Among 12 crystals that contain zinc, one is sought whose band gap is 2.042 eV, within 0.100 eV. Each candidate is calculated in turn, using PBE in CP2K 2026.2. For each candidate, the known mean atomic mass is listed below.

```json
[
  {"candidate": "La2Zr3ZnO10", "structure": "I-4m2", "mean atomic mass (u)": 48.55},
  {"candidate": "Ta3Nb3Zn4", "structure": "Amm2", "mean atomic mass (u)": 108.31},
  {"candidate": "Zn2CdS3", "structure": "P6_3mc", "mean atomic mass (u)": 56.56},
  {"candidate": "MgZnTe2", "structure": "Cm", "mean atomic mass (u)": 86.22},
  {"candidate": "MgZnSiO4", "structure": "C2/m", "mean atomic mass (u)": 25.97},
  {"candidate": "MgZnO2", "structure": "Pmc2_1", "mean atomic mass (u)": 30.42},
  {"candidate": "ZnGeN2", "structure": "P-6m2", "mean atomic mass (u)": 41.51},
  {"candidate": "LaZn2Pt3", "structure": "Cmmm", "mean atomic mass (u)": 142.48},
  {"candidate": "ZnAlRe2Mo2", "structure": "Cm", "mean atomic mass (u)": 109.45},
  {"candidate": "MgZn3O4", "structure": "R3m", "mean atomic mass (u)": 35.56},
  {"candidate": "Zn4TeSeS2", "structure": "Pm", "mean atomic mass (u)": 66.53},
  {"candidate": "ZnCd2HgSe4", "structure": "Pc", "mean atomic mass (u)": 100.83}
]
```

Among crystals that contain zinc, the mean atomic mass and the band gap mostly move in opposite directions. So a higher mean atomic mass points to a smaller band gap. This guides the next choice.

1. The search begins with Zn4TeSeS2, which gives 0.798 eV.
2. This falls short of the target. The next crystal, MgZnSiO4, has a lower mean atomic mass of 25.97 u. Its result is 2.961 eV.
3. On a straight line through the last two points, the target lies at a mean atomic mass of about 43.20 u. ZnGeN2, with 41.51 u, is nearest among those left. Its result is 0.000 eV.
4. A straight line through the last two results puts the target at a mean atomic mass of about 30.79 u. Of the candidates left, MgZnO2 comes nearest, at 30.42 u. It gives 2.023 eV.

So this crystal meets the target of 2.042 eV. The search stops.